The aim is the biaxial strain in the (10-10) plane at which LiNbO2 (P6_3/mmc) has a maximum zone-centre phonon frequency without LO shift of 777 cm⁻¹ (tolerance 2 cm⁻¹). Runs were done with HISS in the unnamed code. There are no runs outside -2, -1, 0, +1 and +2 %, so intermediate settings cannot be checked.

First run, at 0 %: 758 cm⁻¹. Too low. With a single point the direction is unknown, so a second run at −1 %: 767 cm⁻¹. The last two runs, joined by a straight line, reach the target at roughly −2.1 %. At −2 %, the nearest possible setting, the result is 776 cm⁻¹. The target was 777 cm⁻¹, and this result is within the tolerance, which ends the search.